# Selection among point defects in crystals that contain carbon of a crystal with a prescribed change in volume per atom

The following question is considered: which of 13 point defects in crystals that contain carbon has a change in volume per atom of 2.75 %, within 0.20 %? The change in volume per atom is obtained with r2SCAN in VASP, one candidate after another.

Values of the distance to the site's neighbours are available from earlier calculations for all candidates and are summarised in the following table.

```
candidate  crystal structure                                                                 defect  mean distance to neighbours (Å)
NbMoSiC                 P3m1                                                                11.1% B                            2.278
HfSiC2                   R3m  Nb-doped, +2.25% biaxial strain in the (0001) plane, cell of 28 atoms                            2.072
Hf3CN2                  P2/m                                              S-doped, cell of 24 atoms                            2.456
W3Mo2P3C2               P3m1                                                                 25% Ta                            2.419
V2AlC               P6_3/mmc                                              N-doped, cell of 32 atoms                            2.002
GeC              zinc blende                                             Al-doped, cell of 32 atoms                            1.999
TiNbCN                 P-6m2                                                               16.7% Mn                            2.060
Al2CS                    R3m                                                               14.3% As                            2.380
Si5Ge2C                  I-4                                             Mg-doped, cell of 32 atoms                            2.520
TiMoCN                  P3m1                                              B-doped, cell of 32 atoms                            2.223
V2CN                  P4/mmm                                              P-doped, cell of 32 atoms                            2.283
CaH2CClO3               C2/m                                             Se-doped, cell of 32 atoms                            2.246
AlMo3C2             P6_3/mmc                                                                 25% Pb                            3.087
```

The selection makes use of the observation, from earlier results for point defects in crystals that contain carbon, that a larger distance to the site's neighbours is mostly accompanied by a larger change in volume per atom.

A value of 0.12 % results for Al-doped GeC, the first candidate.

To raise the result, a crystal with a larger distance to the site's neighbours is required, and Mg-doped Si5Ge2C, with 2.520 Å, is selected. It gives 1.80 %.

Since the value falls short of the target, a candidate with a larger distance to the site's neighbours is chosen, namely AlMo3C2 with 25% Pb (3.087 Å). The calculation yields 2.82 %.

This crystal meets the target of 2.75 % within the tolerance and is thus the one that was sought. The search required three runs.